Task: find the share of Cl replaced by Br at which the effective electron mass of CsCl (CsCl type) reaches 0.295 mₑ, within 0.004 mₑ. Each trial is a PBEsol calculation in VASP 6.6.1. Runs can only be set up at the following settings: 0, 25, 50, 75 and 100 %.

Starting at 0 %, the result is 0.449 mₑ. Since the starting setting was an extreme one and its result came out too high, the search can only move in one direction. Trying 50 % gives 0.314 mₑ. Continuing in the same direction, a run at 75 % yields 0.304 mₑ. From a linear estimate based on the last two runs, the target lies near 98 %. The closest setting we can use is 100 %, giving 0.295 mₑ. The target of 0.295 mₑ is now met within the tolerance, and the search is complete.

Below, each run appears in the order it was made.

```
share replaced (%)  electron mass (mₑ)
0                                0.449
50                               0.314
75                               0.304
100                              0.295
```